We search 9 crystals that contain sodium for one with an effective electron mass of 0.609 mₑ within 0.010 mₑ, calculating the effective electron mass with PBEsol in GPAW for one candidate at a time.

The following table gives the minimum direct gap of each candidate as obtained in earlier calculations.

| candidate | structure | minimum direct gap (eV) |
|---|---|---|
| NaAgBr2 | P3m1 | 1.554 |
| KNaSeO4 | P-3m1 | 3.666 |
| NaAlTe2 | I-42d | 2.150 |
| NaBF4 | Cmcm | 8.222 |
| NaGeNO | Pca2_1 | 2.992 |
| KNaO | half-Heusler | 2.112 |
| NaYF4 | R-3m | 6.813 |
| Na2CuP | Cmcm | 0.736 |
| NaLiY2S4 | Cm | 1.718 |

Among crystals that contain sodium, a larger minimum direct gap mostly goes with a larger effective electron mass in earlier results. We use this trend to choose the next candidate.

1. For NaAlTe2, the first candidate, we obtain an effective electron mass of 0.196 mₑ.
2. To bring the value up, we select NaBF4, whose minimum direct gap of 8.222 eV is larger, and obtain 0.631 mₑ.
3. This is too high, so we turn to a crystal with a smaller minimum direct gap: KNaSeO4, with 3.666 eV, gives 0.532 mₑ.
4. The straight line through the last two results meets the target at a minimum direct gap of about 7.210 eV, so NaYF4, with 6.813 eV, comes next. It gives 0.563 mₑ.

Search terminated without result. From the results so far and the search rule, the sought crystal should have a minimum direct gap between 6.813 eV and 8.222 eV. None of the untried candidates falls in this interval. Closest value obtained: 0.631 mₑ, for NaBF4.